Which of the films with (110) faces that contain arsenic meets the minimum direct gap target

Target: a minimum direct gap of 0.649 eV, within 0.030 eV, among 11 films with (110) faces that contain arsenic. Calculations run one candidate at a time, with PBEsol in VASP 6.6.1. Earlier calculations give the mean nearest-neighbour distance of every candidate:

```
candidate       crystal structure                     film  mean nearest-neighbour distance (Å)
GaAlAs2(110)               Pmn2_1                   10.8 Å                               2.4795
Al7As5P2(110)                   –   14 Å, P at the surface                               2.4099
BeSiAs2(110)                I-42d                    7.5 Å                               2.2507
Al5As2P3(110)                   –  10 Å, As at the surface                               2.3612
CdSnAs2(110)                I-42d                    8.6 Å                               2.5985
Ga2SbAs(110)                    –   9 Å, As at the surface                               2.5236
InAs(110)             zinc blende                   10.8 Å                               2.6240
In5Sb3As2(110)                  –  12 Å, As at the surface                               2.7301
In5As2P3(110)                   –  10 Å, As at the surface                               2.5394
MgSnAs2(110)                I-42d                   10.8 Å                               2.5861
In5Sb2As3(110)                  –  11 Å, Sb at the surface                               2.6455
```

For films with (110) faces that contain arsenic, earlier calculations found a smaller minimum direct gap mostly where the mean nearest-neighbour distance is larger. The next candidate is picked on that basis.

1. First candidate: In5Sb2As3(110), with a minimum direct gap of 0.394 eV.
2. To raise the result, the next crystal has a smaller mean nearest-neighbour distance: Ga2SbAs(110), at 2.5236 Å. Its calculation gives 0.668 eV.

That matches the target of 0.649 eV within the tolerance. Search done after two runs.